Finding the share of S replaced by Se that gives Li2S (antifluorite) a chosen volume per atom

At what share of S replaced by Se does the volume per atom of Li2S (antifluorite) reach 18.06 Å³, to within 0.10 Å³? We answer this with calculations using r2SCAN in GPAW. Only the settings 0, 25, 50, 75 and 100 % are open to calculation, and no values in between can be tried.

The first run, at 25 %, gives 16.17 Å³.

The value is too low, but from one run we cannot tell the direction. So we try 50 %, which gives 16.79 Å³.

The result has moved towards the target without reaching it, so we go further, to 75 %, and find 17.42 Å³.

We moved in the right direction, but too little. The next run, further on at 100 %, gives 18.06 Å³.

That is close enough to the target of 18.06 Å³, so we stop.